This search seeks the share of Cl replaced by I at which the lattice parameter a of MgCdCl4 (single layer) equals 3.806 Å within 0.020 Å, computed with PET-MAD-S 1.6 in UPET. The accessible settings are restricted to 0, 25, 62.5, 75 and 100 %.

The first run, at 0 %, gives 3.739 Å.
Since the first run used an end setting and fell short, the remaining candidates lie on one side only. The next run, at 62.5 %, gives 3.996 Å.
A straight line through the last two runs reaches the target at about 16 %. The nearest available setting, 25 %, gives 3.809 Å.
With this result within tolerance, the search for 3.806 Å ends.